This section looks for a band gap of 1.4 eV, within 0.1 eV, among 9 crystals that contain gallium. We compute the band gap of each candidate separately, with evGW0@PBEsol in VASP 6.6.1. These calculations start from structures relaxed beforehand with PBEsol.

The table below gives the known mean atomic mass of each candidate.

\begin{tabular}{lr}
\hline
candidate & mean atomic mass (u) \\
\hline
AlGa2Ag3O6 (C2/m) & 49 \\
GaInP2 (P3m1) & 62 \\
Al3Ga3SbAs3P2 (Cm) & 58 \\
AlGaSbAs (R3m) & 73 \\
AlGaAsP (R3m) & 51 \\
GaAlP2 (P3m1) & 40 \\
Li3AlGa2O6 (P-31m) & 24 \\
Al3Ga3Sb2As3P (Cm) & 66 \\
AlGa2Au3O6 (C2/m) & 71 \\
\hline
\end{tabular}

The choice follows a trend seen in earlier results for crystals that contain gallium. Those with a higher mean atomic mass mostly have a smaller band gap. GaAlP2 is calculated first. It gives 2.3 eV. The result is too high. We turn to a higher mean atomic mass and choose AlGa2Ag3O6 (49 u). It yields 2.3 eV. This is too high. So a crystal with a higher mean atomic mass is next: Al3Ga3SbAs3P2, with a mean atomic mass of 58 u. It gives 1.6 eV. By a straight line through the last two results, the target needs a mean atomic mass of about 61 u. We pick GaInP2, whose mean atomic mass of 62 u is closest. It gives 1.5 eV. This meets the target of 1.4 eV, so the search ends here.